# Density of SrGaGeH (P3m1) as a function of share of Ge replaced by Si

This section determines the share of Ge replaced by Si for which the density of SrGaGeH (P3m1) is 4.47 g/cm³ within 0.05 g/cm³. All runs use LDA in Quantum ESPRESSO. Runs are available at 0, 33.3, 66.7 and 100 % and at no intermediate or further settings.

The first calculation is done at 33.3 % and gives 5.07 g/cm³.

Because the value is too high and one point does not give the direction, the next run is at 66.7 %. The result is 4.76 g/cm³.

A linear estimate from the last two results gives about 98 %. The closest setting that can be used is 100 %, and it gives 4.45 g/cm³.

With 4.45 g/cm³ at 100 %, the target is met after three runs.

The runs described above are listed in the following table in order of execution.

```
share replaced (%)  density (g/cm³)
33.3                           5.07
66.7                           4.76
100                            4.45
```